Finding the pressure that gives Li3Sb (Fm-3m) the wanted mean nearest-neighbour distance

The aim here is to find the pressure at which the mean nearest-neighbour distance of Li3Sb (Fm-3m) reaches 2.831 Å, within 0.005 Å. The calculations use r2SCAN in VASP 6.6.1. The settings available for the runs were 0, 1.5, 3 and 4.5 GPa, and no others.

Our first run is at 4.5 GPa, and it comes out at 2.727 Å. The value so far is too low. Since pressure usually brings the atoms closer together, the next setting should lie on the side that corrects this, so we try 1.5 GPa, which gives 2.793 Å. From the last two runs, a linear estimate gives about -0.2 GPa. We take the nearest available setting, 0 GPa, and obtain 2.828 Å. That is close enough to the target of 2.831 Å, and the search stops after three runs.

For reference, every run from this section is collected in the following table, in the order it was carried out.

| pressure (GPa) | mean nearest-neighbour distance (Å) |
|---|---|
| 4.5 | 2.727 |
| 1.5 | 2.793 |
| 0 | 2.828 |